Among 8 crystals that contain manganese, we looked for one with a density of states near the Fermi level of 0.89 states/eV per atom, within 0.03 states/eV per atom. The density of states near the Fermi level was calculated with r2SCAN+SOC in VASP 6.6.1, candidate by candidate. A prior relaxation with PBEsol supplied the crystal structures.

Each candidate came with a known mean atomic mass, shown below.

```
candidate         mean atomic mass (u)
LaMnGe (P4/nmm)                     89
MnSe (NiAs type)                    67
Mn2FeNi (P2/m)                      56
MnB (Cmcm)                          33
MnPt7 (Cmmm)                       178
MnS (rock salt)                     43
MnCo (CsCl type)                    57
Mn3Ge (P6_3/mmc)                    59
```

For crystals that contain manganese, earlier data linked mean atomic mass and density of states near the Fermi level. A higher mean atomic mass mostly came with a higher density of states near the Fermi level. That guided which candidate we tried. First came MnS. Its density of states near the Fermi level was 0.34 states/eV per atom. This was too low. We picked MnSe, with a higher mean atomic mass of 67 u. The result was 0.50 states/eV per atom. Below the target. A crystal with a higher mean atomic mass was needed. We took LaMnGe (89 u), which gave 0.90 states/eV per atom. This was the one. It met the target of 0.89 states/eV per atom, and the search ended after three runs.